### A computational search of films with (001) faces that contain chlorine for a specified electron affinity

Using PBE in GPAW 26.7.0, we calculate the electron affinity of 11 films with (001) faces that contain chlorine in sequence until one reaches 4.384 eV within 0.100 eV.

Earlier calculations give the band gap of each candidate:

| candidate | crystal structure | film | band gap (eV) |
|---|---|---|---|
| CsCl(001) | rock salt | 14.2 Å | 4.634 |
| Rb3B3H8Cl4(001) | – | 10 Å, Cl at the surface | 1.313 |
| CsRb2Cl3(001) | – | 11 Å, Rb at the surface | 4.384 |
| CsAg2Cl3(001) | – | 11 Å, Ag at the surface | 1.365 |
| CdSbS2Cl(001) | Pnma | 6.4 Å | 1.187 |
| LiCl(001) | rock salt | 15.4 Å | 5.874 |
| BiSeCl(001) | Pnma | 15.6 Å | 1.635 |
| CsTl2Cl3(001) | – | 11 Å, Tl at the surface | 3.354 |
| KClO4(001) | Pnma | 7.4 Å | 5.555 |
| AgCl(001) | rock salt | 14.0 Å | 1.002 |
| NaCl(001) | rock salt | 5.6 Å | 5.018 |

Earlier results for films with (001) faces that contain chlorine show that a larger band gap mostly goes with a smaller electron affinity, which guides the choice of candidates.

1. The first candidate is CsCl(001), with an electron affinity of 1.133 eV.
2. To raise the result, the search moves to a smaller band gap with AgCl(001) (1.002 eV), which gives 4.510 eV.
3. From a straight line through the latest two points, the target corresponds to a band gap of about 1.138 eV. We calculate CdSbS2Cl(001) (1.187 eV), the closest match, and obtain 4.388 eV.

After three runs, this crystal is identified as the one sought.